### Looking through calcium-doped crystals that contain oxygen for the right change in volume per atom

To find which of 10 calcium-doped crystals that contain oxygen reaches a change in volume per atom of -1.208 % (within 0.200 %), I calculated candidates one after the other using SevenNet-l3i5 in SevenNet. The table below collects the distance to the site's neighbours of the candidates from earlier calculations.

| candidate | crystal structure | defect | mean distance to neighbours (Å) |
|---|---|---|---|
| SrO | rock salt | Ca-doped, cell of 32 atoms | 2.5274 |
| LuYO3 | P3m1 | Ca-doped, cell of 30 atoms | 2.2971 |
| BaO | NiAs type | Ca-doped, cell of 36 atoms | 2.5968 |
| NaLiN2O6 | R-3 | Ca-doped, cell of 40 atoms | 2.3321 |
| LaY3O6 | P3m1 | Ca-doped, cell of 40 atoms | 2.3131 |
| LiNbO2 | P6_3/mmc | Ca-doped, cell of 32 atoms | 2.2517 |
| ZrO2 | Pca2_1 | Ca-doped, cell of 24 atoms | 2.4005 |
| BaNb4O6 | P4/mmm | Ca-doped, cell of 44 atoms | 2.9401 |
| LaLuSO2 | P3m1 | Ca-doped, +1.5% biaxial strain in the (0001) plane, cell of 35 atoms | 2.4005 |
| Na3AgO2 | Ibam | Ca-doped, cell of 24 atoms | 2.3333 |

To choose, I relied on what earlier results show for calcium-doped crystals that contain oxygen: where the distance to the site's neighbours is larger, the change in volume per atom is mostly smaller.

First up was Ca-doped ZrO2, with a result of 2.970 %. To bring the value down, I chose Ca-doped BaO, with a larger distance to the site's neighbours of 2.5968 Å, and it gave -1.734 %. Going by a straight line through the last two results, a distance to the site's neighbours of about 2.5748 Å should hit the target. That made Ca-doped SrO, with 2.5274 Å, the next choice, and it gave -1.208 %. That puts it within the tolerance, so I stopped the search with this crystal.